The question here is at which biaxial strain in the (111) plane the minimum direct gap of ZnO (zinc blende) comes to 0.578 eV, to within 0.006 eV. Calculations with PBEsol in Quantum ESPRESSO 7.5 are used to find it. For this question, results are available only for 0, +1, +2 and +3 %.

The first run, at 0 %, gives 0.617 eV. Too high at the first, end-of-range setting. That leaves settings on one side only. The next, +2 %, gives 0.536 eV. If we draw a straight line through the last two results, it meets the target near +1.0 %. We therefore run at +1 %, the closest available setting, and obtain 0.578 eV. Since this falls within the tolerance, the search ends after three runs.

To close, the runs are set out below in the sequence in which they were done.

| strain (%) | minimum direct gap (eV) |
|---|---|
| 0 | 0.617 |
| 2 | 0.536 |
| 1 | 0.578 |